We search 12 crystals that contain titanium for a density of 6.78 g/cm³, within 0.10 g/cm³, and calculate the density for one candidate at a time with PET-OMAD-S+D3(BJ) in UPET 0.3.1. The table below lists the known mean atomic mass of each candidate.

| candidate | structure | mean atomic mass (u) |
|---|---|---|
| CaTi2PbO6 | P4mm | 44 |
| TiSiC2 | P6_3mc | 25 |
| Ca2ZrTiO6 | P4/mmm | 32 |
| CaTiO3 | I4/mcm | 27 |
| TiO2 | I4_1/amd | 27 |
| CaTiO3 | cubic perovskite | 27 |
| Ba2TiSnO6 | P4/mmm | 54 |
| ZrTiO4 | P-4m2 | 34 |
| Sr2ZrTiO6 | P4/mmm | 41 |
| TiRhAs | half-Heusler | 75 |
| Ba4ZrTiSn2O12 | I4/mmm | 56 |
| Ba2ZrTiO6 | P4/mmm | 51 |

Earlier results show a trend for crystals that contain titanium. When their mean atomic mass is higher, their density is mostly higher as well, so I let this guide the choice.

For the first candidate, TiSiC2, we obtain 3.65 g/cm³. The value falls short of the target. We therefore try Ba4ZrTiSn2O12, which has a higher mean atomic mass of 56 u, and obtain 6.86 g/cm³. The search stops here, after two runs, because this crystal meets the target closely enough.